Among 12 crystals of space group R3m that contain antimony, I look for one whose maximum zone-centre phonon frequency without LO shift is 592.64 cm⁻¹ within 10.00 cm⁻¹. Each candidate gets its own PET-MAD-S 1.6 calculation in UPET. From earlier calculations I already have the bulk modulus for every candidate:

<table>
<tr><th>candidate</th><th>bulk modulus (GPa)</th></tr>
<tr><td>Tl3SbTe3</td><td>16</td></tr>
<tr><td>Al2GaIn2Sb5</td><td>47</td></tr>
<tr><td>AlIn4Sb5</td><td>45</td></tr>
<tr><td>NaSbTeSe</td><td>32</td></tr>
<tr><td>Ga2In2SbAs3</td><td>55</td></tr>
<tr><td>Ga7Sb5As2</td><td>53</td></tr>
<tr><td>AuSbTe2</td><td>46</td></tr>
<tr><td>Al5SbAsP3</td><td>70</td></tr>
<tr><td>In2SbP</td><td>52</td></tr>
<tr><td>Al3In2SbAs4</td><td>59</td></tr>
<tr><td>AlGa5InSb7</td><td>47</td></tr>
<tr><td>AlB4Sb5</td><td>85</td></tr>
</table>

I choose the next candidate using a trend seen earlier for crystals of space group R3m that contain antimony: where the bulk modulus is higher, the maximum zone-centre phonon frequency without LO shift is mostly higher as well.

The search begins with Ga7Sb5As2. Its maximum zone-centre phonon frequency without LO shift is 258.84 cm⁻¹. Too low, so I move to a higher bulk modulus and pick AlB4Sb5 (85 GPa). The result is 589.28 cm⁻¹. This crystal meets the target, and I end the search.